Which share of Al replaced by Cd gives Al2Ni (CdI2 type) a distance to the site's neighbours of 2.6160 Å, within 0.0090 Å? Calculations with PBEsol in Quantum ESPRESSO will tell us. Our options for the calculation are 0, 5.56, 12.5 and 25 %. Any answer has to be one of these.

We start at 25 % and get 2.7195 Å. Look at where we started: an end of the range, and the value was already too high. Only one direction is left, so we go to 12.5 %, which gives 2.6389 Å.

Right direction, but not far enough yet. Next is 5.56 %, further along, with 2.6164 Å. So we are within the tolerance of the target and can stop here.